The aim is to establish the share of Cd replaced by Zn for which the density of CdO (zinc blende) lies within 0.1 g/cm³ of 6.0 g/cm³. To this end, runs at several settings were made with PBE in Quantum ESPRESSO. Only the settings 0, 25, 50, 75 and 100 % are accessible to calculation.

The search begins at 0 %, where the value obtained is 6.3 g/cm³. The next run uses 50 % and gives 6.0 g/cm³. It was chosen because the first run, at a setting at one end of the range, had given a value that was too high, which left only settings on one side. This value lies within the tolerance, so no further runs are needed.